The aim was to find which of 9 crystals of space group R3m had a maximum zone-centre phonon frequency without LO shift of 334 cm⁻¹, within 20 cm⁻¹. The maximum zone-centre phonon frequency without LO shift was calculated for one candidate at a time with PBE+D3 in CP2K 2026.2.

Before the search, the bulk modulus of each candidate was already known from earlier calculations:

```
candidate	bulk modulus (GPa)
BiSb3S6	32.96
Cd5Hg2TeS6	53.44
InAlSb2	45.62
Al2SbAs	58.97
In2SeS	28.30
GaBP2	106.56
Al2PN	111.94
GaInTeSe	24.88
HgPbSe2	24.96
```

The choice of the next candidate was guided by earlier results for crystals of space group R3m: in these, a higher bulk modulus was mostly found together with a higher maximum zone-centre phonon frequency without LO shift. The first candidate was GaInTeSe, with a maximum zone-centre phonon frequency without LO shift of 262 cm⁻¹. Being too low, this pointed to a crystal with a higher bulk modulus. The choice was BiSb3S6, with 32.96 GPa, and it gave 278 cm⁻¹. The straight line through the two latest results met the target at a bulk modulus of about 61.24 GPa, and Al2SbAs, at 58.97 GPa, was the nearest candidate left. It gave 356 cm⁻¹. A linear estimate from the last two results placed the target near a bulk modulus of 51.63 GPa. The closest remaining candidate was Cd5Hg2TeS6, at 53.44 GPa, which gave 292 cm⁻¹. The search ended without a match. Based on the results obtained and the rule that guided the search, the wanted crystal was expected to have a bulk modulus between 53.44 GPa and 58.97 GPa, but none of the untried candidates fell in that range. The closest result was that of Al2SbAs, at 356 cm⁻¹.